The aim is to find which of 12 crystals of space group P2/m that contain tungsten has a mean nearest-neighbour distance of 2.6886 Å, within 0.0200 Å. The mean nearest-neighbour distance is calculated for one candidate at a time with PET-OMat-S in UPET 0.3.1.

Known values of mean atomic mass for each candidate are given in the table.

| candidate | mean atomic mass (u) |
|---|---|
| HfTiNbWN4 | 69.9 |
| AgW3 | 164.8 |
| Ta3Ru5W2 | 141.6 |
| TaW | 182.4 |
| HfNb2WN4 | 75.5 |
| WMo3N4 | 66.0 |
| HfWMo2N4 | 76.3 |
| Ti3W | 81.9 |
| WMo5 | 110.6 |
| WTeO6 | 50.9 |
| Ti2TaNbW4 | 138.1 |
| TaNbW2C4 | 86.2 |

The choice was guided by earlier results for crystals of space group P2/m that contain tungsten, in which a higher mean atomic mass mostly comes with a larger mean nearest-neighbour distance.

For the first candidate, WTeO6, the result is 1.9236 Å. Because the result is too low, AgW3 is calculated next, as its mean atomic mass of 164.8 u is higher. It gives 2.7012 Å. The result matches the target of 2.6886 Å, so this is the crystal sought. The search took two runs.